## Which thickness of a film with (100) faces gives the target density of states near the Fermi level for TaMnSi4 (C2/m)

Using CP2K 2026.2 with PBEsol, I looked for the thickness of a film with (100) faces at which the density of states near the Fermi level of TaMnSi4 (C2/m) came to 0.765 states/eV per atom, allowing a deviation of 0.020 states/eV per atom. I used structures that had been relaxed beforehand with PBE. Runs were possible at 3.9, 7.8, 11.7 and 15.6 Å and at no other settings.

I started at 11.7 Å, which gave 0.472 states/eV per atom. The result fell short of the target, and I did not yet know which way to go, so I ran 7.8 Å next to find out. It gave 0.583 states/eV per atom. The last step had gone the right way but not far enough, so the next run was at 3.9 Å, further on. It gave 0.757 states/eV per atom. Since that was close enough to 0.765 states/eV per atom, no further runs were needed.